Searching crystals of three elements for a wanted effective hole mass

We have 12 crystals of three elements. We want one whose effective hole mass is 2.99 mₑ, give or take 0.08 mₑ. The effective hole mass comes from PBE+D3(BJ) calculations in VASP 6.6.1, one crystal after another. Geometry: relaxed with r2SCAN before the calculations shown here.

Here is the band gap for each candidate, taken from earlier calculations.

| candidate | band gap (eV) |
|---|---|
| CaZn3F8 (Pm-3m) | 3.861 |
| Al2AsP (R3m) | 1.383 |
| Al4GaP5 (Imm2) | 1.596 |
| Ga2HgSe4 (I-4) | 0.996 |
| Al3AsP2 (P3m1) | 1.370 |
| Al4Sb3As (R3m) | 0.439 |
| CsPbBr3 (cubic perovskite) | 1.665 |
| Ca3ZnF8 (Pm-3m) | 5.145 |
| CsPbI3 (cubic perovskite) | 1.402 |
| Ge4Se7S (C2) | 1.745 |
| AlInS3 (Cc) | 1.734 |
| Al5AsP4 (Imm2) | 1.427 |

We use a trend from earlier results. In crystals of three elements, the effective hole mass is mostly larger when the band gap is larger.

We calculate CsPbI3 first. It gives 0.14 mₑ. Below the target. Next candidate: CaZn3F8, with a larger band gap of 3.861 eV. Result: 2.19 mₑ. A straight line through the last two results puts the target at a band gap of about 4.821 eV. Of the remaining candidates, Ca3ZnF8 comes nearest (5.145 eV). It gives 2.99 mₑ. So this is the crystal we were looking for.